**The biaxial strain in the (100) plane at which Ag2CO3 (P2_1/m) reaches the density I was after**

At which biaxial strain in the (100) plane does the density of Ag2CO3 (P2_1/m) come to 6.002 g/cm³, within 0.020 g/cm³? I tried to answer this with PBEsol calculations in VASP 6.6.1. The settings available to me were limited to 0, +1.5, +3 and +4.5 %.

My first run, at 0 %, gives 6.202 g/cm³. So far the value was too high. It is well established that stretching a crystal usually lowers its density, so the next setting to try was +3 %, and it gave 6.011 g/cm³. That is close enough to the target of 6.002 g/cm³, so the search ends after two runs.